Which share of Sb replaced by Sn gives SrInCdSb2 (P3m1) a lattice parameter a of 4.9532 Å? We accept any result within 0.0060 Å. To find out, we run PBEsol calculations in VASP. Only the following settings can be chosen for a run: 0, 8.33, 16.67 and 25 %.

Let us start with 25 %. The result is 4.8340 Å. A result that is too low at the outermost setting leaves only one direction open. The subsequent run therefore used 16.67 %, for which the value was 4.8771 Å.

A linear estimate from the last two runs points to about 2.0 %. We cannot use that exact value. The closest setting is 0 %, and it gives 4.9502 Å. This result is within the tolerance. No more runs are needed.

For reference, the following table collects all the runs in the order we made them.

| share replaced (%) | a (Å) |
|---|---|
| 25 | 4.8340 |
| 16.67 | 4.8771 |
| 0 | 4.9502 |